**Which of the crystals of four elements has the wanted transverse speed of sound**

Among 10 crystals of four elements, we search for a transverse speed of sound of 1.519 km/s, with a tolerance of 0.070 km/s. The transverse speed of sound is calculated for one candidate after another, with PBEsol in VASP. We already have the mean nearest-neighbour distance for each candidate from earlier calculations. Here they are.

```
candidate          mean nearest-neighbour distance (Å)
Al3B2As3P2 (R3m)                                 2.194
ZrHfGe2O8 (P-4m2)                                1.930
HfZn2GeO6 (R3)                                   1.936
Al2GaSb2P (Cm)                                   2.467
Sc2GaInN4 (R-3m)                                 2.216
LiScTeS (Pmm2)                                   2.497
Ca2SiGeO6 (Fm-3m)                                1.953
Al3GaBiSb3 (Pmm2)                                2.672
HfGeSn2O8 (P2/m)                                 1.995
NbAu3Te3Se (R3m)                                 2.594
```

Among crystals of four elements, a larger mean nearest-neighbour distance mostly goes with a lower transverse speed of sound. This is known from earlier results. It guided my choice.

For Ca2SiGeO6, the first candidate, we get 5.483 km/s. The result is above the target. The next candidate should have a larger mean nearest-neighbour distance. We choose NbAu3Te3Se, at 2.594 Å. It gives 1.501 km/s. This is within the tolerance of the target. So this is the crystal we were looking for.